Goal: among 12 crystals that contain zinc, a crystal with a minimum direct gap of 3.6 eV (within 0.1 eV). Each candidate was run singly with PW91 in GPAW. Structures used here came from an earlier relaxation with PBEsol.

The table gives the known mean atomic mass of every candidate.

| candidate | structure | mean atomic mass (u) |
|---|---|---|
| MgZnCd2O4 | Amm2 | 47.3 |
| Zn2Pb2Te3S | Pm | 120.0 |
| InGaZnO4 | R3m | 44.8 |
| ZnHgS2 | P3m1 | 82.5 |
| ZnSiO3 | R32 | 28.3 |
| MgZnGe2O6 | R3 | 33.1 |
| Zn2TeSe | R3m | 84.3 |
| Zn3PbTe2Se2 | Cm | 102.1 |
| Mg3Zn5SeS7 | P3m1 | 44.0 |
| CsZnCl3 | R-3m | 60.9 |
| Zn2CdO3 | Cm | 48.5 |
| Zn3CdTeSe3 | Cm | 84.1 |

Earlier results for crystals that contain zinc showed that those with a higher mean atomic mass mostly had a smaller minimum direct gap. This guided the choice of candidates.

Run 1 was on MgZnGe2O6. The minimum direct gap came to 3.1 eV. The last result was below the target. Next was ZnSiO3, chosen for its lower mean atomic mass of 28.3 u, and it gave 3.7 eV. Its result lay within the tolerance, so this was the crystal looked for. The search ended after two runs.